For In5AsP4 (I-4m2), the biaxial strain in the (001) plane is changed until the volume per atom is 25.998 Å³, within 0.030 Å³. All runs are done with PBE+D4 in CP2K. Only the values -1.5, -0.75, 0, +0.75 and +1.5 % can be sampled in the calculations.

A first run at 0 % yields 26.374 Å³. The value is too high at this point. We moved to −1.5 %, since stretching a crystal usually gives it more volume. The new value is 26.019 Å³. This result lies close enough to the target of 25.998 Å³. The search stops after two runs.